This section determines the biaxial strain in the (110) plane at which Fe (bcc) has a volume per atom of 11.191 Å³, within 0.020 Å³, using PBEsol in VASP. Runs are restricted to 0, +1, +2 and +3 %, and no intermediate settings can be computed.

The search begins at +2 %, which gives 11.062 Å³. It is known that stretching a crystal usually gives it more volume. As the current value is too low, the next setting is +3 %, and it gives 11.196 Å³. This lies within the tolerance, and the search ends here.